At what thickness of a film with (001) faces does the electron affinity of MgO (rock salt) reach 1.60 eV, to within 0.01 eV? In this example we answer that question with PW91 calculations in SIESTA. Only the following settings are available for the runs: 4.2, 6.3, 8.4 and 10.5 Å.

A first run at 6.3 Å returns 1.47 eV. Too low, then. One run alone does not show the direction, so we also run at 4.2 Å, which gives 1.59 eV. That is close enough to the target of 1.60 eV, and we can stop.